Task: find the thickness of a film with (010) faces at which CuAuTe (Cmcm) has a mean nearest-neighbour distance of 2.554 Å, within 0.001 Å. The runs use PBEsol in VASP 6.6.1. Runs are possible only at 4.4, 8.9, 13.3 and 17.7 Å.

At 13.3 Å, the first run gives 2.557 Å. This is too high. One run does not show which way to go. So a second run is made at 17.7 Å. It gives 2.558 Å. The value moved away from the target. We turn around and run at 8.9 Å. It gives 2.554 Å. This is within the tolerance. The search ends.